Using PET-MAD-S 1.6 in UPET, we vary the share of S replaced by Se for ZnS (zinc blende) until its mean nearest-neighbour distance comes to 2.399 Å, within 0.006 Å. Runs are possible only at the following settings: 0, 25, 50, 75 and 100 %.

We start at 0 % and obtain 2.334 Å. Starting from an extreme setting gave a value that is too low. That leaves settings on one side only, and the next run, with 50 %, gives 2.376 Å. A straight line through the two latest results hits the target at about 77 %. The closest setting is 75 %, with a result of 2.395 Å. That is close enough to the target of 2.399 Å, and the search stops.